The task is to find, among 10 crystals that contain tantalum, a crystal whose maximum zone-centre phonon frequency without LO shift is 782 cm⁻¹, to within 20 cm⁻¹. Each candidate is calculated in turn with MACE-MPA-0 in MACE 0.3.16.

Each candidate's mean atomic mass is known in advance. The values are as follows.

| candidate | structure | mean atomic mass (u) |
|---|---|---|
| Na2TaNbO6 | Fm-3m | 41.6 |
| TaCuRh3W | R3m | 122.8 |
| Ta2NbMoC4 | C2/m | 74.8 |
| HfTaGe2 | P4/mmm | 126.2 |
| TaSi4Ge4C | Imm2 | 59.6 |
| TaSiSb | P4/nmm | 110.3 |
| Ta5SiC6 | P31m | 83.7 |
| YScTa2O8 | C2 | 52.0 |
| TaCo4W | F-43m | 100.1 |
| TaW2Mo | P2/m | 161.1 |

Earlier results for crystals that contain tantalum show that those with a higher mean atomic mass mostly have a lower maximum zone-centre phonon frequency without LO shift, and this guides the choice of candidates.

First we calculate TaCuRh3W and obtain 338 cm⁻¹.

Below the target: a lower mean atomic mass is needed, and YScTa2O8, at 52.0 u, gives 784 cm⁻¹.

With this result the search ends: this crystal is the one that was looked for.